Looking through crystals that contain chromium to match a required net spin moment per atom

The task was to find which of 12 crystals that contain chromium had a net spin moment per atom of 1.980 μB, within 0.030 μB. The net spin moment per atom was calculated with PBE in Quantum ESPRESSO for one candidate at a time. Before the search, the mean nearest-neighbour distance of each candidate was collected from earlier calculations:

| candidate | mean nearest-neighbour distance (Å) |
|---|---|
| MnCrSe2 (Imm2) | 2.630 |
| CrSi (P6_3/mmc) | 2.330 |
| HfTiCrN3 (Imm2) | 2.116 |
| CrWO6 (P4/mmm) | 1.850 |
| MgCr4O8 (F-43m) | 1.949 |
| Zr2CrN3 (I4/mmm) | 2.133 |
| TiCrN2 (P4/mmm) | 2.089 |
| CrFeNi3Pt3 (P-4m2) | 2.602 |
| YCr2BiO6 (R3) | 2.085 |
| ScCrO3 (R3c) | 2.005 |
| TiV2CrO8 (C2/m) | 1.772 |
| Cr3GeO8 (Pmmm) | 1.907 |

Earlier results for crystals that contain chromium showed that those with a larger mean nearest-neighbour distance mostly had a larger net spin moment per atom, and this was used to guide the choice of candidates.

The first candidate was HfTiCrN3, with a calculated net spin moment per atom of 0.347 μB.

The value was too low. The next candidate therefore had a larger mean nearest-neighbour distance: MnCrSe2, with 2.630 Å, which gave 1.963 μB.

This crystal was therefore the one sought, found after two runs.